Which pressure brings the mean nearest-neighbour distance of LiCuS (half-Heusler) to 2.28 Å? We accept results within 0.01 Å. Each run is done with the unnamed plane-wave code at the PBEsol level. Runs can be done at 0, 4, 8 and 12 GPa and nowhere else. Any answer has to come from one of these settings.

We start at 0 GPa. The result is 2.37 Å.

So far the result is too high. From physics, pressure usually brings the atoms closer together. The next setting is chosen on the side this points to. 4 GPa gives 2.34 Å.

A linear estimate from the last two points puts the target near 12.0 GPa. We run 12 GPa, the closest setting. It gives 2.28 Å.

That is within the tolerance of the target. The search ends here.